Reaching a chosen lattice parameter a in CdPbS2 (R3m) by adjusting pressure

At which pressure does the lattice parameter a of CdPbS2 (R3m) reach 4.1017 Å, within 0.0100 Å? To answer this, calculations with PBE in VASP are run at several settings. For this question we are restricted to runs at 0, 2, 4 and 6 GPa.

The first run, at 0 GPa, gives 4.2529 Å. The result up to this point is too high. It is known that pressure usually shortens the lattice parameters, so the setting has to be shifted accordingly, and with 4 GPa the calculation gives 4.1025 Å. The result is close enough to the target value of 4.1017 Å to fall within the tolerance, and the search is complete after two runs.